**Matching a desired band gap within crystals of space group Amm2**

To find which of 10 crystals of space group Amm2 has a band gap of 2.81 eV within 0.10 eV, calculations with PBE in CP2K were carried out candidate by candidate. The following table gives the mean nearest-neighbour distance of the candidates, taken from earlier calculations.

\begin{tabular}{lr}
\hline
candidate & mean nearest-neighbour distance (Å) \\
\hline
NbPb2AsO6 & 1.956 \\
Ca2ZnPt & 2.824 \\
Y2GaSn2As & 2.985 \\
Y2GaSn2Sb & 3.036 \\
BaSiO3 & 1.878 \\
Y2GaSn2Bi & 3.054 \\
Zr2AlTlO6 & 1.987 \\
Rb6SbPTe8 & 3.016 \\
ZrSi3Ge2C2 & 2.068 \\
NaLaSn2O6 & 2.171 \\
\hline
\end{tabular}

The selection was guided by earlier results for crystals of space group Amm2, in which a larger mean nearest-neighbour distance is mostly accompanied by a smaller band gap.

The search was begun with Y2GaSn2Sb, for which 0.00 eV was obtained. Too low a result led to the choice of a crystal with a smaller mean nearest-neighbour distance, namely BaSiO3 (1.878 Å), which yielded 2.77 eV. This crystal is thus the one that was looked for, and no further candidates were calculated.